This section looks for the share of Al replaced by In at which the formation energy of ScAl3O6 (Cm) comes to -2.553 eV/atom (to within 0.060 eV/atom). The calculations use LDA in CP2K 2026.2. A run may be requested at 0, 33.3, 66.7 and 100 %, but not at any other setting.

The search starts at 33.3 %. The result there is -2.980 eV/atom. The value is too low. A single run cannot tell us in which direction to move, so we try 66.7 % next, which gives -2.585 eV/atom. That is close enough to the target to count, and the search ends here.